The strain along [010] under uniaxial stress that gives FeCuPt2 (Pmmm) a chosen transverse strain

At which strain along [010] under uniaxial stress does the transverse strain of FeCuPt2 (Pmmm) reach -0.84 %? A deviation of 0.09 % is allowed. The runs use EAM in LAMMPS. The settings at which a calculation may be performed are restricted to -2, -1, +1 and +2 %.

The search begins at -2 %. There the value is 0.89 %. So far the result was too high. It is known that a crystal that is stretched in one direction usually shrinks across it. That pointed to -1 % as the next setting. The run gave 0.44 %. The last two runs give a straight line. That line hits the target at roughly +1.8 %. So the next run is at +2 %. It yields -0.87 %. The target is met within the tolerance. That ends the search after three runs.